We want the biaxial strain in the (001) plane at which Ta2Nb2V3N7 (C2/m) has a volume per atom of 9.652 Å³, give or take 0.010 Å³. The runs below use PBEsol in VASP. Only the following settings are available for the runs: -1.2, 0, +1.2 and +2.4 %.

The first run, at +2.4 %, gives 9.934 Å³.

The value so far is too high. Since stretching a crystal usually gives it more volume, the next setting to try is +1.2 %, and that gives 9.844 Å³.

A linear estimate from the last two runs says about −1.4 %. So the next run is at −1.2 %, the nearest available, giving 9.647 Å³.

The result is within the tolerance around the target, which ends the search after three runs.